Here we have 13 crystals that contain selenium. We want one whose minimum direct gap is 1.38 eV, give or take 0.05 eV. The runs use GFN1-xTB in tblite, one candidate at a time.

For each candidate, earlier calculations provide the mean nearest-neighbour distance. The following table collects them.

| candidate | mean nearest-neighbour distance (Å) |
|---|---|
| WMo3Se8 (Pmm2) | 2.559 |
| W3MoSe8 (P-6m2) | 2.532 |
| W2Mo2Se5S3 (Pm) | 2.468 |
| Zr3HfSe8 (I-42m) | 2.629 |
| HfW3Se4S4 (P-6m2) | 2.497 |
| W2SeS3 (Pm) | 2.433 |
| W2Se3S (Pmn2_1) | 2.469 |
| W3MoSe8 (Imm2) | 2.526 |
| WMoSe4 (Pmmn) | 2.535 |
| ZrSe2 (I4_1/amd) | 2.621 |
| WMo3Se8 (P-6m2) | 2.566 |
| W2MoSe2S4 (Cm) | 2.446 |
| WMoSe2S2 (R3m) | 2.476 |

The mean nearest-neighbour distance helps us here. In earlier results for crystals that contain selenium, crystals with a larger mean nearest-neighbour distance mostly had a smaller minimum direct gap.

We start with WMo3Se8 (P-6m2). The result is 1.15 eV.

The value is below the target. Next comes WMoSe4, whose mean nearest-neighbour distance is smaller at 2.535 Å. The result is 1.38 eV.

The result is close enough to 1.38 eV, and the search stops here.